Finding the biaxial strain in the (001) plane that gives Cu2B2SeS3 (C2) a chosen minimum direct gap

Calculations with LDA in VASP 6.6.1 are used to find the biaxial strain in the (001) plane at which the minimum direct gap of Cu2B2SeS3 (C2) comes to 1.43 eV, within 0.01 eV. All structures used here had first been relaxed with r2SCAN. Calculations can be run only at the settings -2, -1, 0, +1 and +2 %, so the answer has to be taken from among these values.

A first run is made at 0 %. It gives 1.50 eV. This lies above the target. To see which way the value moves, a second run is made at +1 %, which gives 1.53 eV. Drawing a straight line through the two latest points puts the target at roughly -2.3 %. At -2 %, the nearest available setting, the result is 1.43 eV. The result lies within the tolerance, and the search stops here.

The table below lists every run described above, in the order in which it was made.

<table>
<tr><th>strain (%)</th><th>minimum direct gap (eV)</th></tr>
<tr><td>0</td><td>1.50</td></tr>
<tr><td>1</td><td>1.53</td></tr>
<tr><td>-2</td><td>1.43</td></tr>
</table>